## Candidate search for a given shear modulus among crystals of space group Cmcm

Among 12 crystals of space group Cmcm, one with a shear modulus of 65.7 GPa ± 3.0 GPa is sought. Each candidate is calculated in turn, using PET-OMAD-S in UPET. The table below lists the mean nearest-neighbour distance of every candidate, taken from earlier calculations.

| candidate | mean nearest-neighbour distance (Å) |
|---|---|
| TiAl2 | 2.717 |
| LaPt | 2.981 |
| NbB | 2.139 |
| InCl | 2.830 |
| NaMg2 | 3.185 |
| CsAg2I3 | 2.985 |
| Si | 2.340 |
| Hf3AlC | 2.379 |
| LiTi2N3 | 1.930 |
| HfNi | 2.611 |
| NbSi | 2.505 |
| YVAl6 | 2.765 |

Guide for the choice: in earlier results on crystals of space group Cmcm, those with a larger mean nearest-neighbour distance mostly had a lower shear modulus. First candidate: YVAl6. Its shear modulus is 62.0 GPa. Below target. TiAl2, whose mean nearest-neighbour distance is smaller at 2.717 Å, gives 64.2 GPa. With a target of 65.7 GPa, this crystal meets the criterion, and no further crystals are needed.